**Finding the biaxial strain in the (001) plane that gives Zr3W3C5 (Cm) a desired in-plane stress**

To find out which biaxial strain in the (001) plane gives Zr3W3C5 (Cm) an in-plane stress of 6.499 GPa, within 0.800 GPa, we carry out a series of PBEsol calculations in GPAW. Calculations are available only at the following settings: -2, -1, +1 and +2 %.

Starting at -1 %, the result is -4.808 GPa. The value so far is too low. Since more stretching needs more tensile stress, the next setting to try is +2 %, which gives 8.672 GPa. With the target enclosed by the results at -1 % and +2 %, we choose +1 % between them and obtain 4.503 GPa. The two neighbouring settings +1 % and +2 % bracket the target of 6.499 GPa, and neither comes within the tolerance. The nearer result belongs to +1 % and equals 4.503 GPa. Drawing a straight line between the two results suggests that the target would be reached at about +1.5 %.

It is useful to see these runs side by side, so the table below repeats each of them in the order in which it was made.

| strain (%) | in-plane stress (GPa) |
|---|---|
| -1 | -4.808 |
| 2 | 8.672 |
| 1 | 4.503 |